## The band gap of crystals that contain selenium and the search for a specified value

Calculations with r2SCAN, performed in the unnamed code for one candidate at a time, are used to find which of 13 crystals that contain selenium has a band gap of 1.598 eV to within 0.050 eV. Structural relaxation was carried out beforehand with a different method, r2SCAN+D3(BJ).

The following table gives the known mean atomic mass for every candidate.

| candidate | structure | mean atomic mass (u) |
|---|---|---|
| Sn3SeS5 | R3 | 66.16 |
| ZrHfV2Se8 | C2/m | 83.61 |
| Nb3ReSe8 | Cm | 91.39 |
| In2SeS | P6_3mc | 85.17 |
| ZrTeSe | P-3m1 | 99.27 |
| AlGa2In3Se3S3 | Cm | 70.33 |
| MoSeS | R3m | 68.99 |
| ZrSnSe2S2 | P3m1 | 72.00 |
| Pt6Te6Se5S | P31m | 131.28 |
| ZrSe2 | CdI2 type | 83.06 |
| AlGa2Tl3Se3S3 | Cm | 92.72 |
| TaSe2 | P6_3/mmc | 112.96 |
| Hf2WMoSe3S5 | Pm | 86.17 |

Since earlier results for crystals that contain selenium show a smaller band gap mostly where the mean atomic mass is higher, the candidates are chosen with this in view. The search begins with ZrSnSe2S2, which gives 0.872 eV. This is too low, so a crystal with a lower mean atomic mass is taken next. The choice is Sn3SeS5, with a mean atomic mass of 66.16 u, and it gives 1.570 eV. The search among the crystals is therefore complete, with this crystal meeting the target of 1.598 eV.